# Selection of a crystal by mean nearest-neighbour distance from crystals that contain gallium

Which of 11 crystals that contain gallium has a mean nearest-neighbour distance of 2.453 Å, within 0.020 Å? We calculated the mean nearest-neighbour distance with PBEsol in VASP, one candidate at a time. For all candidates, the mean atomic mass is known in advance, as listed below.

```
candidate             mean atomic mass (u)
Ga3InAs4 (P3m1)                         78
ZnGa2S4 (spinel)                        48
Ga4In4BiSb3As4 (R3m)                   101
Ga4SbAs2P3 (Cm)                         64
AlGaCu2Se4 (I-4)                        67
MgGa2O4 (Imma)                          33
Al3GaP2N2 (Pm)                          30
AlGa5As6 (Pm)                           69
SrYGaO4 (I4mm)                          44
GaInAg2S4 (I-42m)                       66
Ga5As2P3 (R3m)                          59
```

Earlier results establish a tendency within crystals that contain gallium: those with a higher mean atomic mass mostly have a larger mean nearest-neighbour distance. The candidates were chosen with this in mind.

The search started with ZnGa2S4, whose mean nearest-neighbour distance comes out as 2.361 Å. The value lies below the target. The next candidate, Ga5As2P3, has a higher mean atomic mass of 59 u and gives 2.376 Å. As the result falls short of the target, we turned to a crystal with a higher mean atomic mass, namely AlGaCu2Se4 (67 u), which yields 2.397 Å. With the value below the target, the search moved to AlGa5As6, a crystal with a higher mean atomic mass (69 u), which gives 2.452 Å. This agrees with the target of 2.453 Å within the tolerance, so this crystal is the one sought, identified after four runs.